Using rev-vdW-DF2 in CP2K 2026.2, we look for the strain along [100] under uniaxial stress at which Ba2TaBiO6 (C2/m) has a density of 7.76 g/cm³, give or take 0.01 g/cm³. We can only run the calculation at -1, 0, +1 and +2 %.

We start at 0 %, which gives 7.83 g/cm³. With the value too high at this point, the physics helps: stretching a crystal usually lowers its density. Following that, the next setting is +2 %, which gave 7.76 g/cm³. That is within the tolerance, so the search stops here.